Which of 12 crystals of four elements has a mean nearest-neighbour distance of 2.721 Å, within a tolerance of 0.030 Å? To answer this, the mean nearest-neighbour distance is computed for each candidate in turn with rSCAN in VASP. The following table lists the candidates together with their mean atomic mass, which is already known.

| candidate | structure | mean atomic mass (u) |
|---|---|---|
| ScTa2AlO8 | P2 | 47 |
| Na2AlGaO4 | C2/m | 26 |
| Al2GaInN4 | Pm | 37 |
| MgTaVO6 | Cm | 39 |
| Ba2GeSnO6 | P4/mmm | 56 |
| Sr2ScNbO6 | P4/mmm | 41 |
| TaAlSn2O6 | P4/mmm | 54 |
| CdHgTeSe | P3m1 | 130 |
| Li2PbAsN | P4/mmm | 62 |
| YSc6InN8 | C2/m | 37 |
| Ti4PdPt3Sn4 | P-43m | 113 |
| AlGaInSb3 | P3m1 | 96 |

The choice of candidates rests on earlier findings for crystals of four elements, according to which their mean atomic masses and mean nearest-neighbour distances mostly increase together.

1. The initial candidate, Ba2GeSnO6, gives a value of 2.130 Å.
2. The value lies below the target. The next candidate is therefore Ti4PdPt3Sn4, with a higher mean atomic mass of 113 u, and its calculation yields 2.662 Å.
3. Joining the last two results by a straight line indicates a mean atomic mass of roughly 119 u for the target. The nearest remaining candidate is CdHgTeSe (130 u), which gives 2.714 Å.

The result matches the target of 2.721 Å, so this crystal is the one sought, found after three runs.